### Locating the share of Si replaced by Ge at which ZrSi2 (Cmcm) attains a target lattice parameter b

We determine the share of Si replaced by Ge at which the lattice parameter b of ZrSi2 (Cmcm) reaches 3.661 Å within 0.005 Å, using PBEsol calculations in GPAW. Calculations are available only at the following settings: 0, 12.5, 62.5, 87.5 and 100 %.

An initial run at 12.5 % gives 3.674 Å. Since the value is too high and its dependence on the setting is unknown, a second point at 87.5 % is calculated: 3.746 Å. The change was in the wrong direction. Reversing to 0 % gives 3.662 Å. With this result inside the tolerance, the search concludes after three runs.